The task for In2O3 (R-3c) is to find the biaxial strain in the (0001) plane that brings its mean nearest-neighbour distance to 2.1829 Å, within 0.0020 Å, using PBE calculations in VASP 6.6.1. Only 0, +1.2, +2.4 and +3.6 % are available as settings for the runs.

A first run is made at 0 % and gives 2.1584 Å. Current result is too low, and stretching a crystal usually moves its atoms apart. That points to +2.4 %, which comes out at 2.1842 Å.

This meets the tolerance. Search finished. Between the runs, interpolation places the exact target of 2.1829 Å at about +2.28 %.